**Biaxial strain in the (001) plane required for a target density in Ge2Sn (C2/m)**

Calculations with MACE-MPA-0 in MACE were used to find the biaxial strain in the (001) plane at which the density of Ge2Sn (C2/m) came to 5.347 g/cm³, to within 0.008 g/cm³. Runs were available for 0, +1, +2 and +3 %, and only for these.

At 0 %, the starting point, the result was 5.407 g/cm³.

+1 % was run next and gave 5.352 g/cm³. It lay on the side indicated by physics, since stretching a crystal usually lowers its density and the value so far had been too high.

The result lay within the tolerance of the target, so no further runs were made.